Which of 8 crystals of space group Pmmm that contain silicon has a lattice parameter a of 3.666 Å, within 0.020 Å? The lattice parameter a is calculated for one candidate at a time with SCAN in VASP. The mean atomic mass of each candidate is already known and is listed below.

```
candidate   mean atomic mass (u)
TiTaSi2                     71.2
SnSiO4                      35.1
Pd2Pt2SiGe                 117.3
HfTiSi2                     70.6
VWSi2                       72.7
TiNbSi2                     49.2
HfTi3Si4                    54.3
TiVSi2                      38.7
```

Previous calculations on crystals of space group Pmmm that contain silicon show that a larger lattice parameter a is mostly found together with a higher mean atomic mass. The next candidate is chosen with this in mind. For the first candidate, TiVSi2, the lattice parameter a comes out as 3.421 Å. The value lies below the target. Moving to a higher mean atomic mass, the next choice is HfTi3Si4 (mean atomic mass: 54.3 u), with the result 3.665 Å. This crystal therefore meets the requirement, and the search concludes after two runs.